# Dependence of the mean nearest-neighbour distance of MnCu2SnS4 (I-42m) on biaxial strain in the (110) plane

Calculations with PBEsol in VASP are used to find the biaxial strain in the (110) plane at which MnCu2SnS4 (I-42m) attains a mean nearest-neighbour distance of 2.322 Å, to within 0.001 Å. Runs can be carried out at 0, +1, +2 and +3 %, and at no other setting.

At 0 %, the initial run gives 2.306 Å. The value obtained so far is too low. Since stretching a crystal usually moves its atoms apart, the next run uses +1 %, which gives 2.314 Å.

By a linear estimate through the last two points, the target lies at about +2.0 %. The next run therefore uses +2 % and gives 2.322 Å. This satisfies the tolerance, which concludes the search.